For Si3SnC4 (P-43m), we search for the biaxial strain in the (111) plane that gives an in-plane stress of -2.339 GPa within 0.400 GPa, using GFN1-xTB in tblite. For this question, the data set offers runs at -1, -0.5, +0.5 and +1 % and nowhere else.

The first run, at +0.5 %, gives 2.163 GPa.

Because the value is too high and more stretching needs more tensile stress, the search chooses -1 % next. That run returns -4.515 GPa.

The last two runs, joined by a straight line, point to about -0.51 %. The closest available setting, -0.5 %, gives -2.232 GPa.

The result is close enough to the target, and no further run is needed.